For In (I4/mmm), I searched for the strain along [110] under uniaxial stress that sets its Drude plasma energy to 10.578 eV, within 0.007 eV, using r2SCAN in the unnamed plane-wave code. The settings available to me were limited to -0.8, 0, +0.8 and +1.6 %.

The first calculation, at 0 %, comes out at 10.641 eV. The value is above the target. With only one point I cannot yet tell the direction, so my second run is at +0.8 %, giving 10.576 eV. That is close enough to the target of 10.578 eV, so the search ends after two runs.